## Determination of the biaxial strain in the (001) plane that gives TiRh (P4/mmm) a specified volume per atom

The question considered here is the biaxial strain in the (001) plane at which TiRh (P4/mmm) attains a volume per atom of 14.919 Å³, with a tolerance of 0.020 Å³. Calculations with r2SCAN, carried out in GPAW, are used to answer it. Calculations are available only at -2, -1, 0, +1 and +2 %.

The first run, at 0 %, gives 14.837 Å³. Because stretching a crystal usually gives it more volume, a value that is too low points to +2 % as the next setting. This run gives 14.968 Å³. A straight line through the last two runs reaches the target at about +1.3 %. The nearest available setting lies at +1 %, where the result is 14.925 Å³. This satisfies the tolerance. The search therefore ends, having required three runs in total.